The exercise asked which of 9 crystals that contain sodium had an effective electron mass of 0.09 mₑ, within 0.01 mₑ. The effective electron mass was calculated with LDA in FLEUR, one candidate at a time. We took the crystal structures as previously relaxed with PBE. Earlier calculations had given the minimum direct gap for every candidate. These values are collected in the following table.

| candidate | minimum direct gap (eV) |
|---|---|
| CsNaF2 (P4/mmm) | 3.87 |
| NaLuS2 (R-3m) | 3.06 |
| Na4AgCl5 (Immm) | 2.73 |
| Na6BrCl5 (Cmmm) | 4.40 |
| Na6IBrO2 (P4/mmm) | 1.78 |
| NaLi3H4 (Pmmm) | 3.16 |
| KNaZn2F6 (Fm-3m) | 3.27 |
| NaBiO2 (R-3m) | 1.49 |
| NaSnBr2Cl (P4/mmm) | 0.41 |

For crystals that contain sodium, earlier results indicated that a larger minimum direct gap mostly went with a larger effective electron mass. We used this to choose among the candidates.

Starting with Na6BrCl5, we found an effective electron mass of 0.37 mₑ. Since the last result was too high, a candidate with a smaller minimum direct gap was taken. For Na6IBrO2 (1.78 eV), 0.27 mₑ was obtained. The last value exceeded the target, so NaSnBr2Cl, with its smaller minimum direct gap of 0.41 eV, was calculated next, giving 0.10 mₑ. The value was close enough to 0.09 mₑ, and the search stopped with this crystal.